Our aim was to locate the biaxial strain in the (0001) plane at which Sc2AlInO6 (R3) has a minimum direct gap of 3.52 eV, allowing a deviation of 0.03 eV, and we did this through a series of PBEsol calculations in VASP. The calculations could only be carried out at -2, -1, 0, +1 and +2 %, so the answer has to be read from these settings.

At 0 %, the first calculation returned 3.92 eV.

The result lay too high. To learn which way to move, we ran a second calculation at -1 %, giving 4.04 eV.

The last step went the wrong way, so we moved to the other side, to +2 %, which gave 3.53 eV.

Since this is within the tolerance, the search was complete.